Question: which of 10 crystals of space group P4/mmm reaches a volume per atom of 11.91 Å³, within 0.80 Å³? Candidates are taken one by one and calculated with PBE in VASP 6.6.1.

The mean atomic mass of each candidate is already known and is listed below.

```
candidate   mean atomic mass (u)
NaHg2SI                   116.63
ZnSnSe2                    85.51
Ti2TaNbRu4                 96.73
Al5CuMo2                   48.79
La2CdGeO6                  55.89
Mn6Zn2CN                   48.64
Al3Ag                      47.20
CsRbSn2I6                 121.72
ZnNiCu2                    62.79
Ca2TiRuO6                  32.51
```

The choice is guided by a trend seen earlier for crystals of space group P4/mmm. Those with a higher mean atomic mass mostly show a larger volume per atom.

1. The first candidate is ZnSnSe2, with a volume per atom of 21.81 Å³.
2. Above the target. Next is ZnNiCu2, with a mean atomic mass of 62.79 u, which is lower. The calculation gives 12.05 Å³.

So this crystal meets the target 11.91 Å³, and no further candidates need to be checked.